Among 9 crystals of space group C2 that contain phosphorus, you look for a band gap of 2.396 eV, with a tolerance of 0.200 eV. The calculations run one by one in GPAW with PBE0@PBE. Before these calculations, another method, PBEsol, relaxed the structures. Here is the known mean atomic mass of each candidate.

| candidate | mean atomic mass (u) |
|---|---|
| BPO4 | 18 |
| AlIn4As3P2 | 77 |
| AuBiP2O7 | 53 |
| AuSbP2O7 | 45 |
| AuAsP2O7 | 41 |
| AlGaAsP | 51 |
| Cd4P6ICl | 66 |
| Ga3AsP2O12 | 30 |
| Ga3As2PO12 | 32 |

For crystals of space group C2 that contain phosphorus, previous calculations show that mean atomic mass and band gap mostly move in opposite directions. A higher mean atomic mass thus points to a smaller band gap, and we choose accordingly.

1. For Ga3AsP2O12, the first candidate, you obtain 6.502 eV.
2. To bring the value down, you take Cd4P6ICl, with a higher mean atomic mass (66 u), and obtain 2.487 eV.

That matches the target of 2.396 eV, and the search ends after two runs.